# The band gap of crystals that contain selenium and a search for a target value

Which of 11 crystals that contain selenium has a band gap of 1.86 eV, within 0.07 eV? We calculate the band gap with rMS-RPBEl in VASP 6.6.1, one candidate at a time. Here is the formation energy of each candidate, as found in earlier calculations.

\begin{tabular}{lrr}
\hline
candidate & structure & formation energy (eV/atom) \\
\hline
Mg2HfGeSe6 & R3 & -0.809 \\
Al2Ag2SeS3 & C2 & -0.665 \\
PtSe2 & Pa-3 & -0.070 \\
Al3AgAs2Se2 & P-4m2 & -0.533 \\
PdPtSe4 & P2\_1/c & -0.102 \\
AlAgSeS & I2\_12\_12\_1 & -0.631 \\
PdSe2 & Pa-3 & -0.147 \\
Al2Ag2Se3S & C2 & -0.600 \\
Sc3AgAs2Se2 & P-4m2 & -0.932 \\
NbSe & NiAs type & -0.509 \\
MgSiSe3 & R-3 & -0.560 \\
\hline
\end{tabular}

Earlier results give us a rule of thumb for crystals that contain selenium. When the formation energy is higher, the band gap is mostly smaller. This guides which candidate we try.

First up is Al2Ag2Se3S, with a band gap of 1.70 eV.

The result is too low. We move to a lower formation energy and take AlAgSeS (−0.631 eV/atom). It gives 1.87 eV.

The search is over after two runs: this crystal is the one we were looking for.